Using MACE-MPA-0 in MACE, the strain along [110] under uniaxial stress is varied until the volume per atom of CuS (P4_2/mmc) lies within 0.010 Å³ of 17.973 Å³. The available settings were limited to -3, -1.5, 0, +1.5 and +3 %.

At +1.5 %, the first run yields 18.072 Å³. It is known that stretching a crystal usually gives it more volume. With the current value too high, this points to 0 %, and the result there is 18.025 Å³.

From a linear estimate through the last two runs, the target lies near -1.7 %, so the next run is at -1.5 %, the closest setting available. It gives 17.975 Å³. That result lies close enough to 17.973 Å³, so no further run is needed.